This search covers 8 crystals that contain silver. The target is a density of states near the Fermi level of 1.9 states/eV per atom, within 0.1 states/eV per atom. PBEsol calculations in ABINIT are run for one candidate at a time. The atomic positions and cell shapes were taken from a prior PBE relaxation.

The known mean atomic mass of each candidate is given in the following table.

\begin{tabular}{lr}
\hline
candidate & mean atomic mass (u) \\
\hline
AgAu (R-3m) & 152 \\
AgAu (WC type) & 152 \\
AgMo (Cmmm) & 102 \\
Ag4SbAs (P4mm) & 105 \\
AgAu (CsCl type) & 152 \\
Ti3Ag (Cu3Au type) & 63 \\
InAg (CsCl type) & 111 \\
CoAg (WC type) & 83 \\
\hline
\end{tabular}

Among crystals that contain silver, a higher mean atomic mass mostly goes with a lower density of states near the Fermi level. The search uses this rule to choose the next candidate.

The search begins with AgAu (R-3m), which gives a density of states near the Fermi level of 0.3 states/eV per atom.

The value is below the target. The next candidate needs a lower mean atomic mass. Ti3Ag has 63 u and gives 1.9 states/eV per atom.

This crystal fulfils the target of 1.9 states/eV per atom. The search is complete.